# Choosing biaxial strain in the (010) plane to set the volume per atom of WMo3N4 (P2/m)

I search for the biaxial strain in the (010) plane that brings the volume per atom of WMo3N4 (P2/m) to 9.841 Å³ ± 0.020 Å³, calculating with r2SCAN in the unnamed code. Available settings: -1.2, 0, +1.2 and +2.4 %. Calculations at other settings are not possible.

At +2.4 %, the result is 10.297 Å³. The value so far is too high. Since stretching a crystal usually gives it more volume, I moved to 0 %, which gives 9.985 Å³. From a straight line through the last two points, the target lies at roughly -1.1 %. I use -1.2 % and get 9.837 Å³. That is within the tolerance, so the search ends here.